At what biaxial strain in the (0001) plane does the Fermi velocity of TiS2 (CdI2 type) reach 4.7 ×10⁵ m/s, within 0.1 ×10⁵ m/s? We answer this with LDA calculations in SIESTA. The calculations can be done at -3, -1.5, 0, +1.5 and +3 %. No other settings are available.

We start at 0 %. The result is 3.9 ×10⁵ m/s.

That is too low. One run does not tell us which way to go, so we try a second setting, +1.5 %. It gives 3.5 ×10⁵ m/s.

A straight line through the last two points meets the target at roughly -3.0 %. So we try -3 % next. The result is 4.7 ×10⁵ m/s.

The search ends here, after three runs, since this result meets the target within the tolerance.

The table below lists all of these runs, in the order they were made.

```
strain (%)  mean Fermi velocity (×10⁵ m/s)
0                                      3.9
1.5                                    3.5
-3                                     4.7
```